## Searching among crystals that contain lutetium for a target density

We want a crystal with a density of 6.58 g/cm³, within 0.10 g/cm³, from a list of 10 crystals that contain lutetium. Method: PBE, program: VASP 6.6.1, one candidate per run.

Known mean atomic mass values for the candidates:

| candidate | mean atomic mass (u) |
|---|---|
| Li3Lu (P6_3/mmc) | 48.95 |
| NaLu (rock salt) | 98.98 |
| LuAl3N4 (P3m1) | 38.99 |
| Lu2Si3P (P6/mmm) | 77.53 |
| LuSc (rock salt) | 109.96 |
| LuAl3N4 (P-43m) | 38.99 |
| LuSi2Ge3 (P6/mmm) | 74.84 |
| LuSeBr (P-6m2) | 111.28 |
| LuAl3N4 (Pm-3m) | 38.99 |
| Lu3Au (Im-3m) | 180.47 |

For crystals that contain lutetium, past results show mean atomic mass and density mostly rising together: a higher mean atomic mass, a higher density. That steers the search.

1. The first run is LuSeBr, giving 7.42 g/cm³.
2. Since the value exceeds the target, the next candidate is Lu2Si3P, whose mean atomic mass is lower at 77.53 u. Its result is 6.54 g/cm³.

That matches 6.58 g/cm³ within the tolerance, so this is our crystal.